Runs with PBEsol in VASP 6.6.1 determine at which biaxial strain in the (001) plane the density of K2TaNbO6 (Amm2) comes to 5.784 g/cm³, within 0.010 g/cm³. Calculations can be run at -1.5, -0.75, 0, +0.75 and +1.5 % only.

The first run, at 0 %, gives 5.843 g/cm³.

The current value is too high. It is known that stretching a crystal usually lowers its density. The next setting is therefore +0.75 %, giving 5.791 g/cm³. The result is within the tolerance, and the search stops.